At which pressure does the minimum direct gap of Nb2PbBi2O9 (I4/mmm) come to 1.74 eV, to within 0.04 eV? Calculations with PBE+D3(BJ) in VASP are used to answer this. Calculations are available only at the following settings: 0, 4, 8 and 16 GPa.

Starting at 0 GPa, the value obtained is 2.20 eV. At the extreme setting used first, the value was too high. This leaves only the settings on one side to be tried. The run at 4 GPa gives 2.01 eV. The straight line defined by the last two runs meets the target at approximately 9.7 GPa. The next run is therefore made at 8 GPa, the nearest available setting, giving 1.76 eV. This lies within the tolerance around the target of 1.74 eV, and the search ends after three runs.